Search over pressure for the target refractive index of KSn2Cl5 (I4/mcm)

We looked for the pressure at which the refractive index of KSn2Cl5 (I4/mcm) comes to 2.15, allowing a tolerance of 0.01. Each run used r2SCAN in the unnamed plane-wave code. Calculations are available only at the following settings: 0, 1, 2 and 4 GPa.

Starting from 2 GPa, the first result is 2.07. The value is below the target. With only one point the direction is not yet known, so we tried 1 GPa next and got 2.02. From the last two runs, a linear estimate places the target at about 3.6 GPa. At 4 GPa, the closest available setting, the result is 2.15. This is within the tolerance of the target, so the search stops here after three runs.